Which of these 12 crystals that contain gold has a maximum zone-centre phonon frequency without LO shift of 131.80 cm⁻¹, within 7.00 cm⁻¹? We calculate the maximum zone-centre phonon frequency without LO shift with PBE in GPAW, one candidate at a time.

Earlier calculations provide the mean nearest-neighbour distance for all candidates, listed here.

| candidate | mean nearest-neighbour distance (Å) |
|---|---|
| GaAuSi (half-Heusler) | 2.650 |
| Cu3Au (Cu3Au type) | 2.684 |
| AuSn3 (Fm-3m) | 3.192 |
| MnAu2 (I4/mmm) | 2.790 |
| CuAuBr2 (P3m1) | 2.483 |
| MnAuSn (half-Heusler) | 2.758 |
| Ga2Au (P4/mmm) | 2.626 |
| CuAuCl2 (P3m1) | 2.318 |
| NaAuHg (P-6m2) | 2.991 |
| Au2S (Pn-3m) | 2.322 |
| Sr2AgAuBi2 (P-6m2) | 3.091 |
| SrAuBi (P6_3/mmc) | 3.084 |

Earlier results for crystals that contain gold show that those with a larger mean nearest-neighbour distance mostly have a lower maximum zone-centre phonon frequency without LO shift. We use this to guide the choice.

The first candidate is GaAuSi, and its maximum zone-centre phonon frequency without LO shift comes out as 197.00 cm⁻¹. To bring the result down, we pick a crystal with a larger mean nearest-neighbour distance, namely MnAu2 at 2.790 Å. The calculation gives 174.82 cm⁻¹. Fitting a straight line through the last two points, we aim for a mean nearest-neighbour distance of about 3.062 Å. That leads us to SrAuBi (3.084 Å), which gives 118.57 cm⁻¹. From the last two results, a straight line suggests a mean nearest-neighbour distance of roughly 3.015 Å. Among the candidates still open, NaAuHg is closest with 2.991 Å. It gives 135.30 cm⁻¹. This result agrees with 131.80 cm⁻¹ within the tolerance, and the search ends with this crystal after four runs.